Screening crystals of space group P-6m2 for a prescribed density

A crystal with a density of 11.14 g/cm³ within 0.30 g/cm³ is sought among 10 crystals of space group P-6m2. The calculations, performed one candidate at a time, employ PET-OMat-S in UPET. The candidates and their known mean atomic mass are listed as follows.

| candidate | mean atomic mass (u) |
|---|---|
| TiWC2 | 64 |
| Ni3Si2 | 46 |
| Ag3Au3Sb2 | 145 |
| Ta2Nb2CrN5 | 67 |
| TaWB4 | 68 |
| WMoB4 | 54 |
| Nb2SeS | 74 |
| BaSc2Zr | 80 |
| Li6SbN | 22 |
| Co2PdPtGe2 | 94 |

Within crystals of space group P-6m2, a higher mean atomic mass has mostly been found together with a higher density in previous results, and this observation informs which candidate is examined next. The initial candidate, TiWC2, returns a density of 8.80 g/cm³. This result is too low, so a crystal with a higher mean atomic mass is chosen next: Co2PdPtGe2, with a mean atomic mass of 94 u. It gives 11.27 g/cm³. This identifies the crystal sought, and no further candidates need to be examined.